# Screening crystals that contain aluminium for a given effective hole mass

Among 9 crystals that contain aluminium, one with an effective hole mass of 0.853 mₑ, within 0.070 mₑ, is sought. Calculations use PBEsol in SIESTA, for one candidate at a time. The crystal structures had been relaxed with r2SCAN before these calculations.

The following table lists the minimum direct gap of the candidates. All values come from earlier calculations.

```
candidate   structure  minimum direct gap (eV)
BaHfAl2O6      P4/mmm                     2.47
BaTiAl2O6      P4/mmm                     0.90
BaZrAl2O6      P4/mmm                     2.05
Sc2AlGaN4        P3m1                     2.79
Al2Ga6AsP7       P3m1                     1.29
Y2ScAlN4           Cm                     1.09
AlGa3TlP5         R3m                     0.61
ScAlO3            R3c                     4.74
LaLuAl2O6      P4/mmm                     3.61
```

Earlier results for crystals that contain aluminium show that those with a larger minimum direct gap mostly have a larger effective hole mass. This guides the choice of candidate. The first candidate is ScAlO3. Its effective hole mass comes out at 1.125 mₑ. Too high. The next candidate should have a smaller minimum direct gap. LaLuAl2O6, at 3.61 eV, gives 0.851 mₑ. This meets the target of 0.853 mₑ, so the search ends here.